For BP (zinc blende), the volume per atom is adjusted until the calculated pressure lies within 0.5 GPa of 6.6 GPa. All runs use RPBE in the unnamed plane-wave code. Only the settings 11.492, 11.731, 11.97, 11.992 and 12.21 Å³ can be computed.

At 11.97 Å³ the calculation yields 0.0 GPa. Present result: too low. Relevant relation: a smaller volume means a higher pressure. Next setting: 11.492 Å³. Result at 11.492 Å³: 6.9 GPa. The deviation from 6.6 GPa is within the tolerance. The search is complete after two runs.